The in-plane stress of ZnO (rock salt) should come to 2.39 GPa, within 0.30 GPa. The question is which biaxial strain in the (001) plane achieves this. Runs with LDA in the unnamed code are used to find out. Only -1, -0.5, +0.5 and +1 % can be used. Other settings are not available for runs.

The search starts at -1 %. The result is -2.74 GPa. So far the result is too low. Since more stretching needs more tensile stress, the search moves to +0.5 %. That run gives 1.21 GPa. The last two runs define a straight line. It meets the target near +0.95 %. The run is made at +1 %, the nearest setting, and gives 2.31 GPa. The target is met. The search ends here, after three runs.